## Finding a crystal with a set maximum zone-centre phonon frequency without LO shift among crystals of space group Pmm2

This search asks which of 11 crystals of space group Pmm2 has a maximum zone-centre phonon frequency without LO shift of 247.72 cm⁻¹, within 5.00 cm⁻¹. We calculate the maximum zone-centre phonon frequency without LO shift with SevenNet-l3i5 in SevenNet, one candidate at a time.

Below, we list the mean atomic mass that is already known for each candidate.

```
candidate    mean atomic mass (u)
Lu2Zn4CoPb4                   136
Al3GaSb2As2                    68
Fe4TeSe3                       73
TaNbNi6                        78
Al4NiAg2Ir                     72
CsGaTeSe                      102
InCdAg2                       111
CuPtW2                        157
VWN2                           66
FeCoNi                         58
ZrCo6Mo                        68
```

Among crystals of space group Pmm2, a higher mean atomic mass mostly goes with a lower maximum zone-centre phonon frequency without LO shift, according to earlier results. The search uses this to pick candidates.

For Al4NiAg2Ir, the first candidate, the calculation yields 339.46 cm⁻¹.

Too high, so we choose CsGaTeSe, whose mean atomic mass is higher at 102 u. Its result is 212.88 cm⁻¹.

Since the value is too low, we move to a lower mean atomic mass and calculate TaNbNi6 (78 u), which yields 248.73 cm⁻¹.

This crystal reaches the target of 247.72 cm⁻¹ within the tolerance, and the search stops.